Adjusting biaxial strain in the (010) plane to reach a chosen volume per atom in ZrTiN2 (C2)

This search varies the biaxial strain in the (010) plane for ZrTiN2 (C2). The target volume per atom is 10.424 Å³, within 0.030 Å³. Each run is a calculation with PBEsol in the unnamed plane-wave code. The choice of setting is limited to -4.5, -3, -1.5 and 0 %.

At -4.5 %, the first run gives 10.016 Å³. The value is too low. We know that stretching a crystal usually gives it more volume. So we move to -3 %. The result is 10.215 Å³.

A linear estimate from the last two runs gives about -1.4 %. The run is made at -1.5 %, the nearest setting. Result: 10.418 Å³. This lies within the tolerance. The search is complete after three runs.